### Finding the biaxial strain in the (001) plane that gives FeCu2SiTe4 (Fmm2) a target maximum atomic spin moment

This entry searches for the biaxial strain in the (001) plane at which FeCu2SiTe4 (Fmm2) has a maximum atomic spin moment of 2.74 μB, within 0.01 μB. All runs use PBEsol in GPAW 26.7.0. Runs are available only at -1.6, -0.8, 0, +0.8 and +1.6 %.

Starting at 0 % gives 2.77 μB.

The result is too high. One point does not give a direction. So the next run is at −0.8 %, giving 2.74 μB. This meets the target of 2.74 μB. No further runs.